**Screening crystals that contain silicon for a specified formation energy**

Out of 15 crystals that contain silicon, I looked for one with a formation energy of −0.68 eV/atom, within 0.10 eV/atom. Each candidate was calculated in turn using PBE+D3 in SIESTA 5.4.2. The following table shows the mean nearest-neighbour distance of each candidate, which was obtained in earlier calculations.

| candidate | mean nearest-neighbour distance (Å) |
|---|---|
| Mg2SiO4 (spinel) | 1.80 |
| SiGeO4 (Cmmm) | 1.83 |
| Si3SnO8 (P2) | 1.80 |
| Mg3SiSn2N6 (P31m) | 1.93 |
| Si2SnS6 (C2) | 2.19 |
| Li2CdSiO4 (C222_1) | 1.80 |
| Mg2SiSnP4 (I-4) | 2.37 |
| MgSiP2 (I-42d) | 2.34 |
| Mg2SiO4 (Pbam) | 1.88 |
| Mg2SiO4 (P-3m1) | 1.79 |
| Zn2SiSnN4 (Pc) | 1.90 |
| Si2SnO6 (C2) | 1.68 |
| Cd4SiSnO8 (P2/m) | 2.06 |
| SiSnPb2O6 (R-3) | 2.02 |
| Al2Ga2SiO8 (C2/m) | 1.83 |

Earlier results for crystals that contain silicon show that those with a larger mean nearest-neighbour distance mostly have a higher formation energy, and this was used to guide the choice of candidates.

I began with Mg2SiO4 (Pbam), which gives −2.87 eV/atom.

The value is below the target, so the next candidate has a larger mean nearest-neighbour distance. This is MgSiP2 (2.34 Å), which gives −0.48 eV/atom.

Since the result is too high, I moved to Si2SnS6, whose mean nearest-neighbour distance is smaller at 2.19 Å, and this gives −0.65 eV/atom.

As this falls within the tolerance, this crystal is the one sought, and no further crystals were examined.